The question is which strain along [001] under uniaxial stress brings the uniaxial stress of NaMgAs (P4/nmm) to 0.3 GPa, within 0.1 GPa. Calculations with PET-MAD-S 1.6 in UPET 0.3.1 answer it. Runs are possible only at -1.5, -0.75, +0.75 and +1.5 %.

Starting at +1.5 % yields 0.8 GPa. So far the result is too high. Since more stretching needs more tensile stress, the next setting is -0.75 %. It gave -0.6 GPa. The linear estimate from the last two runs is about +0.70 %. The closest setting on offer is +0.75 %. The result is 0.3 GPa. The value falls inside the tolerance. The search took three runs in all.